The question is at which pressure the lattice parameter a of ZrO2 (P4_2/nmc) reaches 3.575 Å, within 0.002 Å. This can be answered with calculations using PBEsol in Quantum ESPRESSO 7.5. Only the following settings can be run: 0, 1.5, 3 and 6 GPa.

The first calculation is at 1.5 GPa and yields 3.578 Å. Here it helps to recall that pressure usually shortens the lattice parameters. The value is currently too high, so the next run uses 3 GPa and gives 3.570 Å. The search ends without a match. Settings 1.5 GPa and 3 GPa are neighbours, and their results bracket 3.575 Å, yet both fall outside the tolerance. Of the two, 1.5 GPa comes closest at 3.578 Å. Interpolating linearly between them puts the target at roughly 2.1 GPa.